# Finding the biaxial strain in the (10-10) plane that gives KIn9Co2 (P6/mmm) a chosen volume per atom

We seek the biaxial strain in the (10-10) plane at which KIn9Co2 (P6/mmm) has a volume per atom of 24.2 Å³, to within 0.1 Å³, and we use MACE-MPA-0 in MACE 0.3.16 to find it. The setting must come from the list -3, -1.5, 0, +1.5 and +3 %, as these are the only values at which a run is possible.

We start the search at +3 %, which gives 25.4 Å³. The value so far is too high. Since stretching a crystal usually gives it more volume, the next run moves to 0 %, which gives 24.6 Å³. A linear estimate from the last two runs places the target near -1.5 %. We run at -1.5 %, the closest available setting, and obtain 24.2 Å³. At -1.5 % the result, 24.2 Å³, matches 24.2 Å³ within the tolerance. This ends the search.

The runs discussed so far are summarised in the following table, in chronological order.

```
strain (%),volume per atom (Å³)
3,25.4
0,24.6
-1.5,24.2
```